Screening of crystals of space group I-42d for a chosen density

We seek, among 16 crystals of space group I-42d, a crystal whose density equals 7.117 g/cm³ to within 0.100 g/cm³. Each candidate is computed in turn with AM05 in SIESTA.

Known values of mean atomic mass for all candidates are given in the following table.

| candidate | mean atomic mass (u) |
|---|---|
| ZnSnSb2 | 106.9 |
| AlCuS2 | 38.7 |
| InSn3 | 117.7 |
| GeSnAs2 | 85.3 |
| NaGaTe2 | 87.0 |
| InCuSe2 | 84.1 |
| Sn3Bi | 141.3 |
| GeSnN2 | 54.8 |
| GaAgTe2 | 108.2 |
| GaCuS2 | 49.3 |
| Sn3Sb | 119.5 |
| ScCuS2 | 43.2 |
| AgInTe2 | 119.5 |
| MgSiP2 | 28.6 |
| CdSiAs2 | 72.6 |
| GeSnP2 | 63.3 |

For crystals of space group I-42d, earlier results show that a higher mean atomic mass mostly goes with a higher density. This trend guides the choice of the next candidate.

Starting with GaCuS2 yields 4.383 g/cm³. Next is GaAgTe2, whose mean atomic mass of 108.2 u is higher. Its result is 5.828 g/cm³. A higher mean atomic mass is needed, and Sn3Bi (141.3 u) is calculated next, returning 8.116 g/cm³. Since the value is too high, Sn3Sb is tried next, having a lower mean atomic mass of 119.5 u. It yields 7.137 g/cm³. This crystal is the one sought, and the search ends after four runs.